We seek, among 13 crystals of four elements, a crystal whose formation energy equals -0.45 eV/atom to within 0.06 eV/atom. Each candidate is computed in turn with PBEsol in VASP.

As a starting point, the table below gives the volume per atom of each candidate from earlier calculations.

| candidate | structure | volume per atom (Å³) |
|---|---|---|
| K2SnPbO3 | C2 | 20.89 |
| K3Cr2AgO8 | P-3m1 | 15.57 |
| K2Hg2SbP | P-6m2 | 30.84 |
| BePbSeS | P3m1 | 23.78 |
| Ge2BiSb3Te8 | Cm | 29.35 |
| Zn2Si2GeO8 | C2/m | 10.89 |
| Y2AlInN4 | P3m1 | 15.38 |
| Sc5ZrGaTe2 | Amm2 | 21.69 |
| ZnIn2TeSe3 | Cm | 28.30 |
| TaWMoN3 | Amm2 | 10.23 |
| ScAg2BiS4 | P2/m | 19.97 |
| Cu2HgSnO4 | I-42m | 13.70 |
| ZnCd3TeS3 | R3m | 25.43 |

For crystals of four elements, earlier results show that a larger volume per atom mostly goes with a higher formation energy. This trend guides the choice of the next candidate.

The first candidate, ZnCd3TeS3, gives a formation energy of -0.55 eV/atom.

Since the value is too low, Ge2BiSb3Te8 is tried next, having a larger volume per atom of 29.35 Å³. It yields -0.03 eV/atom.

From a straight line through the two latest points, the target lies near a volume per atom of 26.18 Å³. We calculate ZnIn2TeSe3, at 28.30 Å³, and obtain -0.49 eV/atom.

The result matches the target of -0.45 eV/atom, so this crystal is the one sought.